Among 11 crystals that contain magnesium, one is sought whose volume per atom equals 14.31 Å³, to within 0.90 Å³. Candidates are calculated one after another with RPBE, using VASP.

The candidates and their known values of the mean atomic mass are presented in the following table.

| candidate | structure | mean atomic mass (u) |
|---|---|---|
| MgSn2N2 | P-4m2 | 57.95 |
| Mg3Sb2 | P-3m1 | 63.29 |
| MgTe | wurtzite | 75.95 |
| MgS | rock salt | 28.18 |
| KMgF3 | cubic perovskite | 24.08 |
| SrMg2 | P6_3/mmc | 45.41 |
| MgO | wurtzite | 20.15 |
| CsMg3 | Pmm2 | 51.46 |
| MgO | rock salt | 20.15 |
| Mg2Si | antifluorite | 25.56 |
| MgS | zinc blende | 28.18 |

In crystals that contain magnesium, a higher mean atomic mass has usually been associated with a larger volume per atom. This observation, limited to crystals that contain magnesium, guides the order in which candidates are examined. Starting with SrMg2, the calculated volume per atom amounts to 35.30 Å³. This result is too high, so a crystal with a lower mean atomic mass is taken next: MgO (wurtzite), whose mean atomic mass is 20.15 u. It gives 12.48 Å³. The last two results, taken along a straight line, suggest a mean atomic mass near 22.18 u. Among those not yet calculated, KMgF3 comes closest at 24.08 u. Its result is 14.08 Å³. Accordingly, this is the crystal sought, and no further candidates need to be examined.